At which share of Al replaced by Pb does the distance to the site's neighbours of Al4AsP3 (Amm2) reach 2.658 Å, within 0.002 Å? I ran PET-OMat-S calculations in UPET to find out. Calculations were possible at 0, 6.25, 12.5 and 25 %, and at no other settings.

Starting at 0 % gives 2.411 Å.
First run: an extreme setting, and the value is too low. There is nothing further out in that direction, so the search moves the other way. 12.5 % gives 2.664 Å.
Target is somewhere between 0 % and 12.5 %. Next run at 6.25 %: 2.658 Å.
That is within the tolerance, so the search stops here.